Finding the biaxial strain in the (001) plane that gives MgZnO2 (Cm) the wanted density

The question here is at which biaxial strain in the (001) plane the density of MgZnO2 (Cm) reaches 4.365 g/cm³, within 0.005 g/cm³. We answer it with rigid-ion Morse calculations in LAMMPS 22 Jul 2025. Runs can only be done at the following settings: -3, -2, -1 and 0 %.

The first run, at 0 %, gives 4.265 g/cm³.

Running −2 % next gives 4.325 g/cm³. The choice of side comes from the fact that stretching a crystal usually lowers its density, and the value before it was too low.

A straight line through the last two runs reaches the target at about −3.3 %. The nearest available setting is −3 %, which gives 4.365 g/cm³.

That lands within the tolerance, so we are done after three runs.